This search looks for the biaxial strain in its plane that gives NbS2 (single layer) a maximum zone-centre phonon frequency without LO shift of 353.91 cm⁻¹. The tolerance is 0.30 cm⁻¹. Each run uses PET-OMat-S in UPET. The search is limited to 0, +1, +2 and +3 %. Runs cannot be made at any other setting.

At 0 %, the first calculation gives 374.26 cm⁻¹. Run one sat at the edge of the available settings. It came out too high. The remaining candidates all lie on one side. Next is +2 %. Its value is 354.08 cm⁻¹. The target is met. The search ends here, after two runs.